At which pressure does the lattice parameter a of CaMn2Sb2 (P-3m1) come to 4.3951 Å, within 0.0090 Å? We answer this with PBE calculations in the unnamed plane-wave code. Calculations are available only at 0, 2, 4 and 6 GPa.

The first run, at 0 GPa, gives 4.4565 Å. The value so far is too high. Since pressure usually shortens the lattice parameters, the next run used 4 GPa, which gave 4.3337 Å. Drawing a straight line through the last two results gives about 2.0 GPa for the target. At 2 GPa, the nearest setting available, the result is 4.3925 Å. The target of 4.3951 Å is thus met within the tolerance, and the search stops here.